### Share of As replaced by P needed for a chosen band gap in Al4SbAs3 (Amm2)

We look for the share of As replaced by P at which Al4SbAs3 (Amm2) has a band gap of 0.74 eV, within 0.02 eV. The runs use PBEsol in GPAW. Calculations exist for 0, 33.3, 66.7 and 100 % and for no other settings.

First run: 33.3 %, giving 0.58 eV. The value is too low, but the direction is not yet known. A second run at 100 % gives 0.32 eV. This step moved away from the target. A run at 0 %, on the opposite side, gives 0.73 eV. This lies within the tolerance of the target. The search took three runs.

Below is the full list of runs, in the order they were made.

```
share replaced (%),band gap (eV)
33.3,0.58
100,0.32
0,0.73
```